Which of 13 crystals of space group Cm that contain carbon has a mean nearest-neighbour distance of 2.049 Å, within 0.020 Å? The mean nearest-neighbour distance is calculated with PBE in Quantum ESPRESSO 7.5, one candidate at a time. The mean atomic mass of each candidate is already known:

| candidate | mean atomic mass (u) |
|---|---|
| Na2LiC3N3O3 | 15 |
| TiTa4NbC6 | 78 |
| HfSnC2 | 80 |
| Si2GeC | 35 |
| ZrTa2CN2 | 82 |
| GeSn2C | 81 |
| Ti3Mo3C5 | 45 |
| Zr3Hf3CN5 | 74 |
| Nb3W3C5 | 81 |
| Ta2WMo3C6 | 75 |
| Sc3NiBC3 | 30 |
| Hf2Ta3WC6 | 96 |
| TaNb2P2C | 73 |

For crystals of space group Cm that contain carbon, earlier results link a higher mean atomic mass to a larger mean nearest-neighbour distance in most cases, which guides the choice of candidate. Calculated first, GeSn2C gives 2.341 Å. The value is too high, so Ti3Mo3C5 is tried next for its lower mean atomic mass of 45 u. It gives 2.067 Å. This is the crystal that was looked for, and the search ends.